### Finding the biaxial strain in the (0001) plane at which Al2CdSnO6 (P-3m1) reaches a target in-plane stress

Calculations with rev-vdW-DF2 in VASP were used to determine the biaxial strain in the (0001) plane at which Al2CdSnO6 (P-3m1) attains an in-plane stress of 0.917 GPa, within 0.030 GPa. Within this study, runs can be made at -2, -1, +1 and +2 % and at no other setting.

We started at -1 %, which gives -1.803 GPa.

At this stage the result was too low. It is known that more stretching needs more tensile stress, so +2 % was chosen next, giving 1.011 GPa.

Bracketed between -1 % and +2 %, the target was approached with a run at +1 %, which gives 0.929 GPa.

The result agrees with the target of 0.917 GPa within the tolerance, so the search stopped here.

Between the runs, interpolation places 0.917 GPa at about +0.99 %.